## Search for the volume per atom that sets the band gap of GaAs (zinc blende)

We determine, with revPBE+D4 calculations in the unnamed code, the volume per atom that brings the band gap of GaAs (zinc blende) to 0.63 eV within 0.01 eV. Calculations are available only at 22.495, 22.59, 23.041 and 23.285 Å³.

At 22.59 Å³, the first run yields 0.61 eV.

This falls short of the target. A second run at 23.041 Å³ is needed to find the direction, and it gives 0.46 eV.

Drawing a straight line through the last two results gives about 22.530 Å³ for the target. We use 22.495 Å³, the nearest available setting, and obtain 0.64 eV.

This meets the target of 0.63 eV within the tolerance, and no further runs are needed.